# Searching crystals that contain zinc for a given mean nearest-neighbour distance

Task: among 10 crystals that contain zinc, find one with a mean nearest-neighbour distance of 1.991 Å, within 0.030 Å. The mean nearest-neighbour distance is calculated one candidate at a time with AM05 in SIESTA.

The mean atomic mass is already known for every candidate:

| candidate | mean atomic mass (u) |
|---|---|
| Lu2Zn17 (R-3m) | 76.9 |
| Zn3GaN (Pm-3m) | 56.0 |
| MgZnO2 (P3m1) | 30.4 |
| Zn2SO (P4/mmm) | 44.7 |
| ZnHg2Te3 (P3m1) | 141.6 |
| LiZnP (half-Heusler) | 34.4 |
| Ta2ZnO6 (P4_2/mnm) | 58.1 |
| Li2Zn2AsP (R3m) | 41.8 |
| BaZn2As2 (I4/mmm) | 83.6 |
| ZnPbF4 (Cmc2_1) | 58.1 |

For crystals that contain zinc, a higher mean atomic mass has mostly come with a larger mean nearest-neighbour distance in earlier results, and the choice uses this.

Starting with Zn3GaN gives 2.228 Å.

Above target, so MgZnO2 is chosen for its lower mean atomic mass of 30.4 u. It yields 1.981 Å.

Done in two runs: this crystal is the one that was looked for.